Reaching a target volume per atom in MgZn2O3 (P3m1) through the biaxial strain in the (10-10) plane

The question is at which biaxial strain in the (10-10) plane the volume per atom of MgZn2O3 (P3m1) reaches 12.029 Å³, within 0.010 Å³. I answered it with PBEsol calculations in VASP. Only -0.75, 0, +0.75 and +1.5 % are available as settings for the runs.

The first run is at 0 % and gives 11.863 Å³. So far the value is too low. The next setting follows from the fact that stretching a crystal usually gives it more volume, which points to +1.5 %. Its result is 12.024 Å³. With this result inside the tolerance, the search is complete after two runs.